Matching a target maximum zone-centre phonon frequency without LO shift within a set of crystals with the wurtzite structure

Which of 9 crystals with the wurtzite structure has a maximum zone-centre phonon frequency without LO shift of 654 cm⁻¹, within 20 cm⁻¹? The maximum zone-centre phonon frequency without LO shift is calculated with PBE in Quantum ESPRESSO for one candidate at a time. Earlier calculations give the following values of bulk modulus for the candidates.

| candidate | bulk modulus (GPa) |
|---|---|
| HgS | 50.0 |
| BeSe | 75.4 |
| BeTe | 57.1 |
| GaAs | 60.7 |
| MgTe | 34.0 |
| SiSn | 55.6 |
| BP | 161.8 |
| AlN | 193.3 |
| MgSe | 45.1 |

For crystals with the wurtzite structure, earlier results indicate that bulk moduli and maximum zone-centre phonon frequencies without LO shift mostly rise together. Candidates are chosen accordingly. MgSe is calculated first: 282 cm⁻¹. Below target. BP, whose bulk modulus is higher at 161.8 GPa, gives 797 cm⁻¹. Too high. Next is BeSe, with the lower bulk modulus of 75.4 GPa, giving 549 cm⁻¹. Outcome: no match. Expected bulk modulus: 75.4 GPa to 161.8 GPa, based on results to date and the rule guiding the search. Untried candidates in this interval: none. Closest: BeSe, at 549 cm⁻¹. Total: three runs.